This search aims to identify, among 11 crystals that contain oxygen, one whose mean nearest-neighbour distance equals 2.3571 Å within 0.0100 Å. The mean nearest-neighbour distance of each candidate is computed individually with LDA in GPAW. Values of mean atomic mass, already available for each candidate, are as follows.

| candidate | structure | mean atomic mass (u) |
|---|---|---|
| In2SiGeO7 | Cm | 40.21 |
| LuGaO3 | R3m | 58.54 |
| Ba2TiSnO6 | Pmm2 | 53.72 |
| Bi2O3 | Pn-3m | 93.19 |
| BaTaNO2 | P4/mmm | 72.86 |
| Ca2ScTaO6 | Fm-3m | 40.21 |
| SiPbO4 | Cmmm | 49.88 |
| ZrSiO4 | Cmmm | 30.55 |
| MgZnO2 | Cm | 30.42 |
| Zr3SiO8 | R-3m | 35.81 |
| ScInO3 | P6_3/mmc | 41.55 |

Among crystals that contain oxygen, earlier results indicate that a higher mean atomic mass mostly goes with a larger mean nearest-neighbour distance. The search uses this as a guide.

For Ba2TiSnO6, the first candidate, the result is 2.1171 Å.

The result lies below the target. Moving to a higher mean atomic mass, the next candidate is BaTaNO2 (72.86 u), which gives 2.1936 Å.

Since the value falls short of the target, the next candidate should have a higher mean atomic mass. The calculation for Bi2O3, whose mean atomic mass is 93.19 u, gives 2.3635 Å.

This satisfies the tolerance, so the crystal is the one sought. The search required three runs in total.